For Ga2SeS (single layer), we look for the biaxial strain in its plane that gives a mean nearest-neighbour distance of 2.44 Å within 0.01 Å, using PET-OMAD-S calculations in UPET. The setup permits runs at 0, +1.5, +3 and +4.5 %. No intermediate or further settings enter the calculation.

The first run, at +1.5 %, gives 2.41 Å.

So far the value is too low. We know that stretching a crystal usually moves its atoms apart. The next run therefore uses +4.5 % and returns 2.44 Å.

With this result inside the tolerance around the target of 2.44 Å, the search concludes after two runs.